Using VASP with PBE+D3(BJ), formation energy is calculated candidate by candidate to find which of 13 crystals of space group Cm reaches -0.95 eV/atom within 0.05 eV/atom.

For each candidate, the volume per atom from earlier calculations is shown below.

```
candidate     volume per atom (Å³)
Bi2Te2Se                     30.83
ZrSnSe2S2                    23.88
Mo4Te3SeS4                   20.11
Mo2Se3S                      19.10
TaMo3TeS7                    18.45
FeSbS4                       19.01
ScB2N3                        8.50
ScBi2SbTe3S3                 27.92
Sb6Te8Se                     30.93
Ga7InSe4S4                   23.62
Hf2Br3Cl3                    26.23
GaIn2Se2S                    26.59
Zr2Hf2Se3S5                  22.76
```

Earlier results for crystals of space group Cm indicate that those with a larger volume per atom mostly have a higher formation energy, which is used to guide the search. The calculation for Mo2Se3S comes first and returns -0.76 eV/atom. A smaller volume per atom is needed, and TaMo3TeS7 (18.45 Å³) is calculated next, returning -0.94 eV/atom. Matching the target of -0.95 eV/atom, this crystal is the one sought, found after two runs.